A search of crystals that contain germanium by minimum direct gap

The question is which of 13 crystals that contain germanium has a minimum direct gap of 1.7 eV, within 0.1 eV. I calculated the minimum direct gap for one candidate at a time, with PBEsol in GPAW. The crystal structures had been relaxed beforehand with LDA, a different method from the one used here. This table lists the known mean atomic mass of every candidate.

```
candidate           mean atomic mass (u)
SiGeO4 (Cmmm)                       27.5
SiGeO4 (P-6m2)                      27.5
Cs2Ge2Br3Cl3 (Cm)                   75.7
HfGeSn2O8 (Cmm2)                    51.4
ZrHfGe2O6 (P4/mmm)                  51.1
GeO2 (P3_221)                       34.9
LiGe3P3 (Pmc2_1)                    45.4
ZrSiGe2O8 (C2/m)                    32.7
Ge4SN4O (Cm)                        39.5
GeO2 (P6_222)                       34.9
GeSnO3 (Amm2)                       47.9
ZrTiGe2O6 (P4/mmm)                  38.0
KGe3P3 (Pmc2_1)                     50.0
```

I went by a trend seen in earlier results for crystals that contain germanium. Those with a higher mean atomic mass mostly have a smaller minimum direct gap.

The search began with SiGeO4 (P-6m2). That gives 4.5 eV. The value is too high. Next came HfGeSn2O8, with a higher mean atomic mass of 51.4 u. That gives 2.0 eV. The result is above the target. I moved to a crystal with a higher mean atomic mass, Cs2Ge2Br3Cl3 with 75.7 u. It comes out at 0.3 eV. I stopped the search after three runs without a match. We were aiming for 1.7 eV. The results and the search rule put the wanted mean atomic mass between 51.4 u and 75.7 u. No candidate left untried has a mean atomic mass in that window. The closest was HfGeSn2O8, with 2.0 eV.